At which biaxial strain in the (001) plane does the mean nearest-neighbour distance of Ba2HfTiO6 (P4mm) come to 2.1674 Å, within 0.0030 Å? This is determined by calculations with PET-OMat-S in UPET. Only -2.4, -1.2, 0, +1.2 and +2.4 % are available as settings for the runs.

Run 1 at 0 %: 2.1599 Å. Status: the value is too low. It is known that stretching a crystal usually moves its atoms apart. Setting +2.4 % lies on the side this indicates, and its result is 2.1781 Å. The last two runs, joined by a straight line, point to roughly +1.0 %. Run at +1.2 %: 2.1691 Å. The search ends here, since the result is close enough to the target. Total: three runs.